### A worked example: the density of SiC (zinc blende) as a function of the pressure

Using optB88-vdW in CP2K, we will search for the pressure at which the density of SiC (zinc blende) comes to 3.23 g/cm³, allowing a deviation of 0.02 g/cm³. For this question, the allowed settings are 0, 5, 10 and 15 GPa. A run at any other setting is not possible.

As a first run, we take 0 GPa. This gives 3.18 g/cm³. So far the value is too low. Since pressure raises the density, the next setting should lie on the side this points to, so we try 10 GPa. It gives 3.33 g/cm³.

From the last two runs, a linear estimate puts the target at roughly 3.3 GPa. We take 5 GPa, the nearest available setting, and obtain 3.26 g/cm³. The search ends without a match. The target of 3.23 g/cm³ lies between the results for 0 GPa and 5 GPa, which are neighbouring settings, but neither result is within the tolerance. The closer one is 5 GPa, with 3.26 g/cm³. A straight line between the two results reaches the target at about 3.1 GPa.